Pressure as a route to a target mean nearest-neighbour distance in ZrHfSi2O8 (I-4m2)

At which pressure does the mean nearest-neighbour distance of ZrHfSi2O8 (I-4m2) reach 1.683 Å, within 0.002 Å? Calculations with PBEsol in VASP answer this. Only 0, 5, 10, 15 and 20 GPa are possible as settings for the runs.

The search starts at 0 GPa. The result is 1.713 Å. So far the result is too high. It is known that pressure usually brings the atoms closer together. This points to 10 GPa as the next setting, which gives 1.693 Å. A straight line through the last two points crosses the target at about 15.0 GPa. Of the available settings, 15 GPa is nearest. It gives 1.684 Å. This is within the tolerance, and the search ends after three runs.